**Picking one of the crystals of space group P4/mmm by its formation energy**

We search 11 crystals of space group P4/mmm for a formation energy of -2.47 eV/atom, allowing a deviation of 0.10 eV/atom. The calculations, one candidate at a time, use r2SCAN in the unnamed plane-wave code.

Below you find the mean atomic mass of each candidate, taken as known before the search starts.

| candidate | mean atomic mass (u) |
|---|---|
| Sr2ZrNbO6 | 45.5 |
| V2Ni2N | 46.7 |
| CoNiPt4 | 149.7 |
| VWGe4 | 87.6 |
| Sr2TiNbO6 | 41.2 |
| Sr2HfNbO6 | 54.3 |
| LiZnPt6 | 155.3 |
| Sr2NbBiO6 | 57.3 |
| HfRu2Ge | 113.3 |
| Nb3Al5 | 51.7 |
| Ti2TaRu3 | 96.6 |

For crystals of space group P4/mmm, earlier results suggest that a higher mean atomic mass mostly goes with a higher formation energy. This trend helps us decide which candidate to try next. We start with LiZnPt6, whose formation energy comes out as -0.40 eV/atom. Because the value is above the target, we look for a lower mean atomic mass and take Ti2TaRu3 (96.6 u). Its result is -0.70 eV/atom. Too high. A crystal with a lower mean atomic mass should bring us closer, so we try Sr2ZrNbO6 with 45.5 u, which gives -3.30 eV/atom. A straight line through the last two results puts the target at a mean atomic mass of about 61.8 u. Nearest remaining: Sr2NbBiO6 (57.3 u), which gives -2.46 eV/atom. This matches the target of -2.47 eV/atom, so the search stops after four runs.